The aim was to find the pressure that brings the lattice parameter a of NbO (Pm-3m) to 4.164 Å, within a tolerance of 0.003 Å, on the basis of PBEsol calculations carried out in VASP. Runs can be carried out only at 0, 1.5, 3 and 6 GPa, with no intermediate settings.

At 1.5 GPa, the initial run returns 4.180 Å. So far the value is too high. It is known that pressure usually shortens the lattice parameters, and the search therefore continues with 6 GPa, for which we obtain 4.158 Å.

The target thus lies between the results at 1.5 GPa and 6 GPa, so the next run was made at 3 GPa, between the two, giving 4.173 Å. Neither 3 GPa nor 6 GPa, which are adjacent among the available settings, brings the result within the tolerance, even though the target of 4.164 Å lies between their results. The closest is 6 GPa, with 4.158 Å. On a straight line between the two results, the target would be reached at about 4.8 GPa.

All runs described above are summarised below, listed in the sequence in which they were performed.

```
pressure (GPa)  a (Å)
1.5             4.180
6               4.158
3               4.173
```